Using the unnamed code with PBEsol, candidates from 12 crystals that contain mercury are calculated one by one until one has a maximum zone-centre phonon frequency without LO shift of 312 cm⁻¹ within 7 cm⁻¹.

Known values of the bulk modulus, from earlier calculations, for each candidate:

\begin{tabular}{lr}
\hline
candidate & bulk modulus (GPa) \\
\hline
ZnCdHgSe3 (P3m1) & 54.19 \\
Zn2Hg2TeS3 (P3m1) & 57.64 \\
MgHg4Se5 (I-4m2) & 50.32 \\
Zn5HgSe2S4 (P3m1) & 69.59 \\
Zn3Hg2SeS4 (R3m) & 66.35 \\
Hg6Te3Se2S (P3m1) & 45.96 \\
MgHg2Te3 (P3m1) & 39.60 \\
ZnHgSe2 (Pna2\_1) & 57.30 \\
ZnCdHg4Se6 (Cm) & 53.33 \\
AlAgHg2Te4 (I-42m) & 45.68 \\
Cd5HgTe6 (P3m1) & 41.21 \\
NaHg2 (P6/mmm) & 34.57 \\
\hline
\end{tabular}

Guiding the choice is a trend from earlier results for crystals that contain mercury: those with a higher bulk modulus mostly have a higher maximum zone-centre phonon frequency without LO shift.

The first candidate is Zn3Hg2SeS4, and its maximum zone-centre phonon frequency without LO shift comes out as 330 cm⁻¹. Above target, so the search moves to a lower bulk modulus: Zn2Hg2TeS3 at 57.64 GPa gives 316 cm⁻¹. The search ends here, after two runs: this crystal meets the target, 312 cm⁻¹.